Selection of a crystal with a required minimum direct gap from crystals that contain molybdenum

The question addressed here is which of 13 crystals that contain molybdenum reaches a minimum direct gap of 0.834 eV, with a tolerance of 0.200 eV. It is answered by calculating the minimum direct gap with PBE in the unnamed code, candidate by candidate.

Earlier calculations provide the formation energy for every candidate, as given in the following table.

| candidate | structure | formation energy (eV/atom) |
|---|---|---|
| Cr2MoSi6 | C222 | -0.373 |
| MoPbO4 | I4_1/a | -1.842 |
| MoSn2 | P6_222 | 0.196 |
| WMoO6 | P4mm | -2.043 |
| HfMoO5 | I4mm | -2.444 |
| CsLiMoO4 | F-43m | -2.206 |
| WMoO6 | P4/mmm | -1.989 |
| SrMoO4 | I4_1/a | -2.580 |
| MoSn2 | P6_422 | 0.196 |
| CsScWMoO8 | P3m1 | -2.507 |
| WMoO6 | Cmmm | -1.989 |
| Al2MoO6 | P4_2/mnm | -2.459 |
| CsYWMoO8 | P3m1 | -2.544 |

Earlier results for crystals that contain molybdenum show that those with a higher formation energy mostly have a smaller minimum direct gap. This trend guides the choice of the next candidate.

WMoO6 (P4mm) is taken as the starting candidate, and its minimum direct gap is found to be 0.197 eV. Too low. The search turns to HfMoO5, whose formation energy of -2.444 eV/atom is lower, and finds 1.012 eV. This lies within the tolerance around the target of 0.834 eV, so this crystal is the one sought. The search required two runs.